# Search for a target elastic constant C11 among crystals that contain lead

Which of 13 crystals that contain lead has an elastic constant C11 of 244.0 GPa, to within 8.0 GPa? The elastic constant C11 is obtained candidate by candidate from MACE-MPA-0 calculations in MACE.

From earlier calculations, the candidates have the following values of mean nearest-neighbour distance.

| candidate | mean nearest-neighbour distance (Å) |
|---|---|
| Ti2GePbO6 (P4/mmm) | 2.12 |
| Ge2Sn5Pb3 (R3m) | 2.80 |
| ZnPdRuPb (P4mm) | 2.74 |
| HfSi3PbO9 (P-6c2) | 1.74 |
| BaSn2PbO6 (P4/mmm) | 2.24 |
| LaPbB12 (P4/mmm) | 1.89 |
| Ba2ZrPbO6 (Fm-3m) | 2.30 |
| BePbS2 (R3m) | 2.31 |
| SrSn2PbO6 (Fm-3m) | 2.23 |
| Ba2Zr3PbO9 (P4/mmm) | 2.29 |
| LaInRh2Pb (I4mm) | 2.80 |
| NbAlPb2O6 (P4/mmm) | 2.12 |
| HfAg2PbO4 (P-3m1) | 2.13 |

The choice of candidates rests on a trend seen in earlier results for crystals that contain lead, where a larger mean nearest-neighbour distance mostly comes with a lower elastic constant C11. The first candidate is BePbS2, with an elastic constant C11 of 83.2 GPa. This is too low, so a crystal with a smaller mean nearest-neighbour distance is taken next: LaPbB12, whose mean nearest-neighbour distance is 1.89 Å. It gives 372.1 GPa. This is too high, so a crystal with a larger mean nearest-neighbour distance is taken next: Ba2ZrPbO6, whose mean nearest-neighbour distance is 2.30 Å. It gives 230.0 GPa. The last two results, taken on a straight line, point to a mean nearest-neighbour distance of about 2.26 Å. The closest remaining crystal, BaSn2PbO6 with 2.24 Å, gives 241.8 GPa. This crystal thus meets the target of 244.0 GPa within the tolerance and ends the search after four runs.